The question is which of 10 sheets that contain aluminium has a minimum direct gap of 0.8 eV, to within 0.1 eV. The minimum direct gap is calculated for one candidate at a time with PBE+D3(BJ) in VASP.

Earlier calculations give the following values of mean nearest-neighbour distance for the candidates.

```
candidate                            form  mean nearest-neighbour distance (Å)
Al2TeSe     turned 180°, Se over a hollow                               2.5499
AlInCdS4                         2 layers                               2.3757
AlInS3                       single layer                               2.3968
Al2SeS         parallel, Se over a hollow                               2.3830
Al2SbAs                      single layer                               2.6042
AlBiS3                       single layer                               2.4209
AlCl3                            2 layers                               2.3302
ScAlO3                       single layer                               1.8494
NbAlAs2Br2                   single layer                               2.5293
MgAl2S4                          2 layers                               2.2593
```

For sheets that contain aluminium, earlier data show a smaller minimum direct gap mostly accompanying a larger mean nearest-neighbour distance. That trend informs which candidate comes next.

We begin with MgAl2S4. Its minimum direct gap is calculated as 2.3 eV. Too high. Moving to a larger mean nearest-neighbour distance, we try NbAlAs2Br2 (2.5293 Å), which gives 0.8 eV. That is the one. Two runs in all.